Aim: among 9 crystals that contain tantalum, find one with a volume per atom of 11.96 Å³, within 0.20 Å³. Candidates are calculated one by one with MACE-MPA-0 in MACE. Known in advance for every candidate is its mean atomic mass, given here.

| candidate | mean atomic mass (u) |
|---|---|
| TaWMo2 (P2/m) | 139.2 |
| Ta3Nb4VC6N2 (Cm) | 66.6 |
| LaTaSi2O8 (I-4) | 42.0 |
| TaAlGe2O6 (Fm-3m) | 44.9 |
| TaGe (rock salt) | 126.8 |
| TiTaAl3Co3 (Pmm2) | 60.8 |
| TaCuS2 (P6_3mc) | 77.2 |
| TaNb3N4 (Fmm2) | 64.5 |
| TaMo (CsCl type) | 138.4 |

Earlier results for crystals that contain tantalum show that those with a higher mean atomic mass mostly have a larger volume per atom. This guides the choice here, though the rule is drawn from crystals that contain tantalum only.

1. The first candidate is TaNb3N4, with a volume per atom of 10.92 Å³.
2. Too low. The next candidate should have a higher mean atomic mass, so TaCuS2 (77.2 u) is tried. It gives 16.52 Å³.
3. Joining the last two points with a straight line gives a mean atomic mass near 66.9 u. Ta3Nb4VC6N2, with 66.6 u, is nearest among the rest and gives 11.31 Å³.

The search stops here without a result. The target was 11.96 Å³. Going by the rule and the values gathered, the mean atomic mass should lie between 66.6 u and 77.2 u, yet no candidate still to be tried falls within those bounds. Ta3Nb4VC6N2 came closest, at 11.31 Å³.